## Screening films that contain aluminium by band gap

To find which of 10 films that contain aluminium has a band gap of 1.148 eV, within 0.070 eV, we run PBEsol calculations in VASP 6.6.1 on one candidate at a time.

From earlier calculations we already know the mean nearest-neighbour distance for each candidate:

| candidate | crystal structure | film | mean nearest-neighbour distance (Å) |
|---|---|---|---|
| AlAs(110) | zinc blende | 6.0 Å | 2.4472 |
| AlBiO3(11-20) | R3c | 5.4 Å | 1.8674 |
| ScAlN2(11-20) | R-3m | 6.1 Å | 1.9370 |
| Ti3TaAl6Ni2(100) | P2/m | 20.2 Å | 2.5472 |
| Al2CoAg(110) | P4mm | 6.8 Å | 2.4598 |
| TiAl2(001) | Cmcm | 9.4 Å | 2.7111 |
| GaAlSb2(010) | Pmc2_1 | 22.5 Å | 2.6436 |
| Al6CoCu2Ag(11-20) | P3m1 | 4.1 Å | 2.4445 |
| AlCu(10-10) | R-3m | 6.4 Å | 2.4860 |
| Al3SbAs2(11-20) | P3m1 | 4.1 Å | 2.4438 |

Among films that contain aluminium, a larger mean nearest-neighbour distance mostly goes with a smaller band gap, according to earlier results. This helps us choose.

Candidate one is AlCu(10-10), and its band gap is 0.000 eV. The result is below the target, so we move to a smaller mean nearest-neighbour distance. The crystal ScAlN2(11-20), at 1.9370 Å, gives 1.190 eV. This is the crystal we were looking for.